Picking from crystals that contain zinc by minimum direct gap

Here the task is to find, among 11 crystals that contain zinc, a crystal whose minimum direct gap is 2.974 eV, with a tolerance of 0.100 eV. Each candidate is calculated separately with PBEsol, running GPAW. Before these calculations, the structures had been relaxed with another method, namely rev-vdW-DF2.

What I have to start with is the mean atomic mass of each candidate, listed below.

```
candidate,structure,mean atomic mass (u)
ZnSnS2,P-6m2,62.1
ZnCd2F6,Immm,44.9
ZnPbTe2,P-6m2,131.9
ZnCl2,R-3m,45.4
ZnPbO2,P4mm,76.1
ZnSn3O4,P4mm,60.7
ZnPbSe2,P-6m2,107.6
Zn2SnTeSe2,P3m1,89.2
ZnPbSeS,P3m1,95.9
ZnSn3O4,Cm,60.7
ZnSnO2,P4mm,54.0
```

I rely on a pattern seen earlier for crystals that contain zinc: those with a higher mean atomic mass mostly show a smaller minimum direct gap.

My first choice is ZnSn3O4 (P4mm), with a result of 1.614 eV. The result is too low. The next candidate should have a lower mean atomic mass, so I take ZnCd2F6, with 44.9 u, and obtain 3.007 eV. The result lies within the tolerance of the target, which makes this the crystal I wanted.